Setting the volume per atom of HfTiPb2O6 (Fm-3m) by varying the biaxial strain in the (001) plane

Sought: the biaxial strain in the (001) plane that brings the volume per atom of HfTiPb2O6 (Fm-3m) to 13.13 Å³, within 0.04 Å³. Each run uses r2SCAN in VASP. The choice is limited to -1, 0, +1 and +2 %, since calculations are possible at these settings and at no others.

The search begins at 0 %, with a result of 13.05 Å³. It is known that stretching a crystal usually gives it more volume. Because the current value is too low, the next run used +2 % and obtained 13.41 Å³. The results at 0 % and +2 % bracket the target. A run at +1 % gives 13.23 Å³. No available setting meets the tolerance. The target of 13.13 Å³ falls between the results of the adjacent settings 0 % and +1 %, with 0 % the closer at 13.05 Å³. By linear interpolation the target would be reached at about +0.4 %.